For Ba2HfTiO6 (Pmm2), we search for the biaxial strain in the (010) plane that gives a strain normal to the plane of -0.8 %, within 0.2 %, using PBEsol as implemented in VASP. We compute this quantity only at -3, -1.5, +1.5 and +3 %.

Starting at +3 %, we obtain a value of -1.7 %. The value so far is too low. Since a crystal that is stretched in a plane usually gets thinner across it, the next run uses +1.5 %, which gives -0.9 %. This result lies within the tolerance, and the search ends.